Which of 14 crystals of three elements has a minimum direct gap of 3.320 eV, within 0.200 eV? To answer this, the minimum direct gap is calculated with HSE06 in the unnamed plane-wave code for one candidate after another. The crystal structures had been relaxed with r2SCAN before these calculations were run.

The known mean atomic mass of all candidates is listed below.

| candidate | structure | mean atomic mass (u) |
|---|---|---|
| ZnSiO3 | R-3 | 28.3 |
| Ga2In3N5 | Imm2 | 55.4 |
| AlIn3O6 | R3 | 46.7 |
| Ca2TaN3 | C2/m | 50.5 |
| MoSnS4 | I-4 | 57.1 |
| ZnPbO3 | R-3 | 64.1 |
| Ga2In3As5 | R3m | 85.9 |
| Pb3Se2S | C2/m | 135.3 |
| WSnO5 | Cm | 54.6 |
| Zn5Cd2Se7 | R3m | 78.9 |
| Zn5Cd2Te7 | R3m | 103.2 |
| NaAlS2 | I-42d | 28.5 |
| GaIn2N3 | I-4m2 | 56.9 |
| LaNbO4 | P-4m2 | 49.3 |

For crystals of three elements, earlier results indicate that the minimum direct gap is mostly smaller where the mean atomic mass is higher. The choice of candidates follows this trend.

Starting with Ga2In3As5, the calculated minimum direct gap is 0.409 eV. Since the value is too low, the next choice is AlIn3O6, with a lower mean atomic mass of 46.7 u. The result is 3.498 eV. With 3.498 eV, AlIn3O6 meets the target of 3.320 eV. This took two runs.